Choosing among crystals of space group R-3m to match a set electronic permittivity

Using PBEsol in the unnamed code, we look through 10 crystals of space group R-3m one by one for an electronic permittivity of 9.037, within 0.200.

The band gap of each candidate is already known from earlier calculations and is listed below.

```
candidate    band gap (eV)
YGaN2                 1.44
Ge5SnN8               1.30
Cs4ZrGeCl12           2.56
Ba3P2O8               5.33
Cs4HfGeCl12           2.56
YAuS2                 1.63
Cs4TiGeCl12           2.27
Cs4GeSnCl12           2.32
LaCuO2                2.38
YSc2Al2N5             0.33
```

The choice is guided by earlier results for crystals of space group R-3m, in which candidates with a larger band gap mostly have a lower electronic permittivity. We start with Cs4GeSnCl12, which gives 2.985. The value falls short of the target, which points to a smaller band gap. The next candidate is YSc2Al2N5, with 0.33 eV, giving 8.934. This is the crystal we were looking for, so the search ends here.